The task is to find, among 11 crystals that contain aluminium, one whose minimum direct gap equals 1.6 eV within 0.1 eV. Calculations with RPBE in GPAW are done one candidate at a time. A prior relaxation with PBE provided the crystal structures.

We already know the mean atomic mass of all candidates. It is listed below.

```
candidate    structure  mean atomic mass (u)
AlIn2AsP2         P3m1                    66
SrAl2SnO6          R32                    36
Ta3Al3N8          R-3m                    53
AlCuTe2          I-42d                    86
Al3Ga2BN6         P3m1                    26
Y3Al3Ga2N8        P3m1                    37
Al3InO6             R3                    29
GaAlN2           P-4m2                    31
Al5GaN6           P3m1                    24
Al3GaSbAs2P       Amm2                    57
LaYAl2O6           R32                    38
```

For crystals that contain aluminium, earlier results indicate that the mean atomic mass and the minimum direct gap tend to move in opposite directions. This informs which candidate to try.

A first calculation, for AlIn2AsP2, gives a minimum direct gap of 0.6 eV. The result lies below the target. We therefore turn to a crystal with a lower mean atomic mass: Ta3Al3N8, at 53 u. Its value is 1.6 eV. The search is complete after two runs. This is the crystal sought.